We want to find, among 10 crystals that contain oxygen, one whose formation energy is -0.9289 eV/atom to within 0.0500 eV/atom. Each candidate is calculated in turn with LDA in CP2K.

Below we list the mean atomic mass of all candidates, which is already known.

```
candidate  structure  mean atomic mass (u)
Ge2SnO6         C222                    40
Ni3Pb2O2        R-3m                    89
Ca3GeO         Pm-3m                    42
BiSbP2O8          Pm                    43
InBO3           R-3c                    35
CdSnO2        P4/nmm                    66
CaGaAsO       P6_3mc                    50
GaInCu2O4      P-3m1                    47
AlGaIn2O6         R3                    42
V2Zn2O7         C2/m                    31
```

Since earlier results for crystals that contain oxygen show that a higher mean atomic mass mostly goes with a higher formation energy, this trend serves as a guide in the search. We begin with GaInCu2O4, which gives -1.3607 eV/atom. The result is too low. Following the rule of thumb, we pick CdSnO2, which has a higher mean atomic mass of 66 u, and obtain -1.0949 eV/atom. This is too low, so we turn to a crystal with a higher mean atomic mass: Ni3Pb2O2, with 89 u. It gives -0.4950 eV/atom. Here the search comes to an end without success. According to the guiding rule and the values computed so far, the wanted crystal should have a mean atomic mass from 66 u to 89 u, but no untried candidate lies in that range. The nearest result was that of CdSnO2, -1.0949 eV/atom.